To find a crystal with an ionisation energy of 6.1 eV, within 0.1 eV, among 12 films with (11-20) faces, the candidates are calculated successively with PBE in GPAW.

For each candidate, the band gap has been determined in earlier calculations. These values are collected below.

```
candidate          crystal structure             film  band gap (eV)
LiCuCl2(11-20)                  P3m1            5.8 Å            2.5
MgZn2CdS4(11-20)                P3m1            9.9 Å            2.2
InCuSeS(11-20)                   R3m            8.0 Å            0.4
AlCuNCl(11-20)                  P3m1            9.7 Å            1.4
CdSnP2(11-20)                    R3m            8.5 Å            0.6
AlGa2Sb2As(11-20)               P3m1            6.5 Å            0.2
ZnO(11-20)                  wurtzite            8.2 Å            1.3
SrMoGeO6(11-20)                 P312            5.2 Å            2.5
TiSiC2(11-20)                   P3m1            8.0 Å            0.7
Ge3C(11-20)                   P6_3mc            7.3 Å            0.2
GaAs(11-20)                 wurtzite            6.1 Å            0.9
Ge2Sn(11-20)                    P3m1  6.4 Å, H-capped            0.9
```

Previous results for films with (11-20) faces indicate that the ionisation energy is mostly higher where the band gap is larger. This relation informs the selection.

Ge3C(11-20) is calculated first and gives 4.3 eV. Since the value falls short of the target, the next candidate should have a larger band gap. The choice falls on MgZn2CdS4(11-20) (2.2 eV), which gives 6.0 eV. With this value, the crystal meets the target of 6.1 eV and the search is complete after two runs.